At which pressure does the mean nearest-neighbour distance of LiBSe2 (Cm) hit 2.041 Å, within 0.004 Å? We find out by running PBEsol calculations in GPAW. For this study, runs are limited to 0, 5, 10, 15 and 20 GPa, with nothing in between.

Starting point: 0 GPa, which gives 2.076 Å. So far the result is too high. We know that pressure usually brings the atoms closer together, so that points to 5 GPa as the next setting. It gives 2.049 Å. The last step went the right way but not far enough, so we go further, to 10 GPa. It gives 2.029 Å. The search ends without a match. 5 GPa and 10 GPa are neighbouring settings whose results bracket 2.041 Å, yet both miss the tolerance. Best available: 5 GPa, with 2.049 Å. Interpolating linearly between them gives about 7.0 GPa.